**Finding the pressure that gives PbSe (CsCl type) the right lattice parameter a**

At what pressure does PbSe (CsCl type) arrive at a lattice parameter a of 3.72 Å, give or take 0.01 Å? The search below answers this with r2SCAN calculations in the unnamed code. Because runs can only be performed at 0, 2, 4 and 6 GPa, the question comes down to choosing among these settings.

A first calculation at 6 GPa yields 3.65 Å.

So far the result is too low. Physics offers a guide here: pressure usually shortens the lattice parameters. Following that hint, the next run uses 4 GPa and yields 3.68 Å.

A linear estimate from the last two runs points to roughly 1.3 GPa, so the next run uses the nearest available setting, 2 GPa, and yields 3.72 Å.

This result is close enough to the target of 3.72 Å, and the search stops.